## Choice of the share of S replaced by P for a given shear modulus of YS (rock salt)

The aim is to find the share of S replaced by P at which YS (rock salt) has a shear modulus of 45.1 GPa, to within 0.2 GPa. Calculations use SevenNet-0 in SevenNet. The available settings are 0, 25, 50, 75 and 100 %. No other settings can be run.

First run: 50 %, giving 40.3 GPa. The value is too low, and the direction is not yet known. A run at 0 % gives 28.4 GPa.

From a straight line through the last two points, the target lies at about 70 %. The run at 75 % gives 44.6 GPa. The step helped but was not enough. A run further on, at 100 %, gives 45.1 GPa. This is within the tolerance, so the search ends.